Adjusting thickness of a film with (110) faces to reach a target electron affinity in GaAs (zinc blende)

Calculations at the vdW-DF-C09 level in SIESTA are used here to find at which thickness of a film with (110) faces the electron affinity of GaAs (zinc blende) equals 4.056 eV, within 0.020 eV. Runs are possible only at the following settings: 4, 8, 12.1 and 16.1 Å.

At 4 Å, the first result is 3.579 eV. Too low at the extreme setting means the remaining settings are all on one side. The next run uses 8 Å and returns 3.849 eV. Not far enough yet. Continuing in the same direction to 12.1 Å gives 3.919 eV. The last change moved toward the target without reaching it, and 16.1 Å, further on, gives 4.053 eV. The target is reached at 16.1 Å, with 4.053 eV. In total, four runs were needed.